Screening crystals of four elements for a chosen lattice thermal conductivity at 300 K

Our task is to find, among 10 crystals of four elements, a crystal with a lattice thermal conductivity at 300 K of 8.3 W/(m K), within 2.0 W/(m K). Each candidate is calculated in turn with PET-OMAD-S, using UPET 0.3.1. Before starting, we list the Debye temperature of each candidate, which is known from earlier calculations.

```
candidate   structure  elastic Debye temperature (K)
Ba2ZnWO6        Fm-3m                         385.79
Al2Ga3InN6      P-4m2                         588.10
Zn2Cd2TeS3       P3m1                         222.38
Sc2AlIn2N5       R-3m                         630.92
AlGaB2N4          R3m                         910.49
AlGaBiAs         P3m1                         218.75
AlCd2AgSe4      I-42m                         200.26
MgGa2GeN4         I-4                         614.07
Al2InSbP2       I-4m2                         321.91
In2CuAsS2       I-4m2                         247.66
```

Among crystals of four elements, a higher Debye temperature has mostly gone together with a higher lattice thermal conductivity at 300 K in earlier results. We use this trend to decide which candidate to try next.

We start with Al2Ga3InN6, whose lattice thermal conductivity at 300 K comes out as 62.3 W/(m K). This is too high, so a crystal with a lower Debye temperature is chosen next: AlCd2AgSe4, with a Debye temperature of 200.26 K. It gives 2.6 W/(m K). A linear estimate from the last two results places the target near a Debye temperature of 237.29 K. Among those left, In2CuAsS2 comes closest with 247.66 K, and the calculation gives 6.8 W/(m K). The result lies close enough to the target of 8.3 W/(m K), and this crystal is therefore the one sought.